The question is at which pressure the lattice parameter c of Ti2SnPb3O9 (Cmmm) reaches 4.0289 Å, within 0.0020 Å. Calculations with PET-OMat-S in UPET are used to answer it. The accessible settings are limited to 0, 1.5, 3 and 4.5 GPa, and the answer is therefore confined to these values.

Starting at 1.5 GPa, the calculation yielded 4.0236 Å.
It is known that pressure usually shortens the lattice parameters. As the present value is too low, the search moved to 0 GPa, which gave 4.0358 Å.
The target of 4.0289 Å is bracketed by the results for 0 GPa and 1.5 GPa, which are neighbours among the available settings. Both miss the tolerance, so no setting is accepted. The result for 1.5 GPa is the closest, at 4.0236 Å. By linear interpolation the target would be reached at about 0.8 GPa.